## Which biaxial strain in the (001) plane gives CuAu (P4/mmm) the required Fermi velocity

We search for the biaxial strain in the (001) plane that brings the Fermi velocity of CuAu (P4/mmm) to 10.989 ×10⁵ m/s within 0.020 ×10⁵ m/s, using PBEsol in VASP. We can run calculations only at 0, +0.5, +1 and +1.5 %.

At +1 %, the first run yields 11.111 ×10⁵ m/s.

That lies above the target. One run cannot show which way to move, so the next run goes to +0.5 % and gives 10.996 ×10⁵ m/s.

The result lies within the tolerance, which ends the search after two runs.